**Matching a target mean nearest-neighbour distance within crystals of space group Pm-3m that contain chlorine**

We ask which of 12 crystals of space group Pm-3m that contain chlorine has a mean nearest-neighbour distance of 2.9234 Å, within 0.0300 Å, and calculate the mean nearest-neighbour distance one candidate at a time with PBEsol in GPAW.

We start from the mean atomic mass, which the table gives for each candidate.

```json
[
  {"candidate": "Ca3BiCl3", "mean atomic mass (u)": 62.22},
  {"candidate": "Ca3PCl3", "mean atomic mass (u)": 36.79},
  {"candidate": "Na4ClF3", "mean atomic mass (u)": 23.05},
  {"candidate": "NaLi3Cl4", "mean atomic mass (u)": 23.20},
  {"candidate": "Ca3SbCl3", "mean atomic mass (u)": 49.76},
  {"candidate": "Li4Cl3F", "mean atomic mass (u)": 19.14},
  {"candidate": "Tl4Br3Cl", "mean atomic mass (u)": 136.59},
  {"candidate": "Na4Br3Cl", "mean atomic mass (u)": 45.89},
  {"candidate": "Cs3AgCl4", "mean atomic mass (u)": 81.05},
  {"candidate": "Na4BrCl3", "mean atomic mass (u)": 34.78},
  {"candidate": "Ca3AsCl3", "mean atomic mass (u)": 43.07},
  {"candidate": "Li4ClF3", "mean atomic mass (u)": 15.03}
]
```

The search draws on earlier results for crystals of space group Pm-3m that contain chlorine, in which the mean nearest-neighbour distance is mostly larger where the mean atomic mass is higher. Na4ClF3 comes first and gives 2.4900 Å. The value falls short, so we move to Ca3BiCl3, with a higher mean atomic mass of 62.22 u. It returns 2.9696 Å. From a linear estimate, the target lies at a mean atomic mass of about 58.45 u. Among the candidates left, Ca3SbCl3 is closest with 49.76 u, giving 2.9426 Å. The search therefore ends with this crystal after three runs.